We search 10 crystals of three elements for a band gap of 0.4 eV, within 0.1 eV, calculating one candidate at a time with LDA in PySCF 2.15.1. Before these calculations, all structures had been relaxed with PBEsol.

The known mean atomic mass of the candidates is as follows.

```
candidate	structure	mean atomic mass (u)
Pb3TeSe2	P2_1/m	151.2
ScNbO4	P-4m2	33.6
Al4SbP3	P-43m	40.3
GeSeS	Cc	61.2
Zn8Se3S5	P3m1	57.5
LiZnP	half-Heusler	34.4
CdSiAs2	I-42d	72.6
TlPbI3	cubic perovskite	158.5
InAu4Sn	R3	170.2
GeSnO4	P-42_1m	42.6
```

Among crystals of three elements, a higher mean atomic mass has mostly gone with a smaller band gap in earlier results, and the search uses this as a guide.

1. The first candidate is LiZnP, with a band gap of 1.2 eV.
2. The value is too high, so we turn to CdSiAs2, whose mean atomic mass is higher at 72.6 u. Its result is 0.5 eV.

This result lies within the tolerance, so this crystal is the one looked for.